Which of 11 crystals of the Cu3Au type has a volume per atom of 15.235 Å³, within 0.200 Å³? Candidates are calculated one at a time with MACE-MPA-0 in MACE 0.3.16.

Below, each candidate is listed with its known mean atomic mass.

| candidate | mean atomic mass (u) |
|---|---|
| CdPt3 | 174 |
| Ti3Ag | 63 |
| Fe3Ni | 57 |
| Pd3Ir | 128 |
| Ni3Ge | 62 |
| Co3Rh | 70 |
| SrBi3 | 179 |
| TiPt3 | 158 |
| Ni3Sn | 74 |
| Ni3Si | 51 |
| InCu3 | 76 |

The choice of candidates is guided by earlier results for crystals of the Cu3Au type. In these, the volume per atom is mostly larger when the mean atomic mass is higher. The first calculation, for Ni3Sn, gives 12.894 Å³. The result is below the target. A higher mean atomic mass is chosen next: InCu3, with 76 u, which gives 14.411 Å³. Since the value is too low, Pd3Ir is taken next for its higher mean atomic mass of 128 u. The result is 14.948 Å³. A linear estimate gives a mean atomic mass of about 156 u. Among the remaining candidates, TiPt3 comes closest at 158 u. It gives 15.327 Å³. At 15.327 Å³, TiPt3 meets the target of 15.235 Å³, after four runs.